We look for the biaxial strain in the (0001) plane at which Bi2S3 (R-3m) has a minimum direct gap of 0.470 eV. A result within 0.010 eV of this counts as a match. All runs use rev-vdW-DF2 in VASP. To answer this, we work with a short list of settings: -1.5, -0.75, 0, +0.75 and +1.5 %. No other settings can be used for the runs.

We begin at 0 %. This first run gives 0.571 eV. So far the value is too high. To learn which way to move, we need a second point, and we take it at +0.75 %. The result is 0.518 eV. The last two runs define a straight line, and that line reaches the target near +1.43 %. The closest setting on offer is +1.5 %. It gives 0.466 eV. This is within the tolerance, so we stop. In total the search needed three runs.